Search for the pressure that gives RuO2 (rutile) a target lattice parameter a

For RuO2 (rutile), the pressure is varied until the lattice parameter a equals 4.396 Å within 0.003 Å. All runs use LDA in Quantum ESPRESSO 7.5. Runs are restricted to the settings 0, 3, 6 and 9 GPa.

A first run at 0 GPa gives 4.433 Å. So far the result is too high. It is known that pressure usually shortens the lattice parameters. The next setting was therefore 6 GPa, which gave 4.397 Å. This result lies within the tolerance, so no further runs are needed. Total: two runs.